Here's a search through 11 crystals of space group Amm2 for a density of 11.99 g/cm³ (tolerance 0.20 g/cm³). Each density is a CHGNet 0.3.0 calculation in the chgnet package, done one candidate at a time. For each candidate, the mean atomic mass is already available:

| candidate | mean atomic mass (u) |
|---|---|
| Sr2ZrTiO6 | 41.03 |
| Ba3Ti2PbO9 | 57.26 |
| FeNiB2 | 34.04 |
| RhRu7 | 101.30 |
| CaVSeO2 | 40.40 |
| PbZrO3 | 69.28 |
| BaTiO3 | 46.64 |
| WMoSi3Ge | 72.78 |
| CaTiO3 | 27.19 |
| Zr2HfSnO8 | 50.64 |
| SrTiO3 | 36.70 |

Among crystals of space group Amm2, the earlier data show mean atomic mass and density mostly rising together: a higher mean atomic mass usually means a higher density. The choice of candidates follows that. The first candidate is WMoSi3Ge, and its density comes out at 8.57 g/cm³. Since the result is below the target, I picked a crystal with a higher mean atomic mass, RhRu7 with 101.30 u, and got 12.03 g/cm³. This one meets the target of 11.99 g/cm³, so the search ends here after two runs.